# Finding the biaxial strain in the (010) plane that gives B6PN5 (Cm) a target density

Using GFN1-xTB in tblite, I searched for the biaxial strain in the (010) plane that gives B6PN5 (Cm) a density of 3.391 g/cm³, within 0.010 g/cm³. I can give results for -2, -1, 0, +1 and +2 % only, since these are the settings at which runs are possible.

My first run is at 0 % and yields 3.334 g/cm³. So far the result is too low, and stretching a crystal usually lowers its density. I therefore tried −1 % next and got 3.391 g/cm³. This is within the tolerance, so I stopped after two runs.